Calculations with PET-OMat-S in UPET were used to find the pressure that brings the mean nearest-neighbour distance of Ti2FeS4 (spinel) to 2.2796 Å within 0.0050 Å. The computed settings are restricted to 0, 2, 4 and 6 GPa.

The first run, at 0 GPa, gives 2.2988 Å.

The value obtained so far is too high, and pressure usually brings the atoms closer together. The search therefore moved to 4 GPa, where the result is 2.2237 Å.

The runs at 0 GPa and 4 GPa lie on either side of the target. The intermediate setting 2 GPa gives 2.2762 Å.

This meets the target within the tolerance, so the search terminates.

Interpolation between the runs places exactly 2.2796 Å at about 1.70 GPa.